The question addressed here is which of 8 crystals that contain nickel has a shear modulus of 93.5 GPa, within 0.8 GPa. The shear modulus is calculated with MEAM in LAMMPS for one candidate at a time.

The table below gives the volume per atom of the candidates, taken from earlier calculations.

| candidate | structure | volume per atom (Å³) |
|---|---|---|
| MnFeNi6 | Cmmm | 11.269 |
| CoNi3 | I4/mmm | 10.991 |
| Mn3Co2Ni7 | P2/m | 11.271 |
| Ni5Pd2 | C2/m | 12.225 |
| FeCo2Ni | P4/mmm | 11.221 |
| MnFeCo2Ni4 | C2/m | 11.261 |
| Mn5Fe4Co6Ni | Fmmm | 11.536 |
| MnCo2Ni5 | Cmmm | 11.126 |

The choice of candidates is guided by earlier results for crystals that contain nickel, in which the shear modulus is mostly lower where the volume per atom is larger.

1. The first crystal calculated is MnFeCo2Ni4, which gives 80.5 GPa.
2. Because the value is below the target, CoNi3 is tried next, since its volume per atom of 10.991 Å³ is smaller. It returns 93.2 GPa.

This crystal is therefore the one that was sought, and the search ends here.